### Reaching a target mean nearest-neighbour distance in Nb (bcc) through the share of Nb replaced by In

The task is to find the share of Nb replaced by In that gives Nb (bcc) a mean nearest-neighbour distance of 2.92 Å within 0.01 Å. Each run is a PBE calculation in ABINIT. The set of possible settings is fixed: 0, 25, 50 and 75 %.

The first run is at 0 % and gives 2.87 Å. The first result, taken at the outermost setting, was under the target. The search can only move one way from there, so 50 % followed, giving 2.95 Å. Drawing a straight line through the last two results gives roughly 31 %. The next run is at 25 %, the nearest available setting, and gives 2.91 Å. This is close enough to 2.92 Å, and the search ends after three runs.